For NaCoO2 (R-3m), the share of Co replaced by In that gives a volume per atom of 10.45 Å³ within 0.20 Å³ is determined with PBEsol, using GPAW 26.7.0. No settings other than 0, 33.3, 66.7 and 100 % can be used for runs.

The search is started at 100 %, where 12.41 Å³ is obtained. 33.3 % was chosen next and gave 10.38 Å³. It was selected because the first run, made at an extreme setting, gave a value that was too high, which leaves only the settings on one side. The target of 10.45 Å³ is thereby met within the tolerance. No further runs are needed. For exactly 10.45 Å³, interpolation between the runs indicates a setting of about 35.6 %.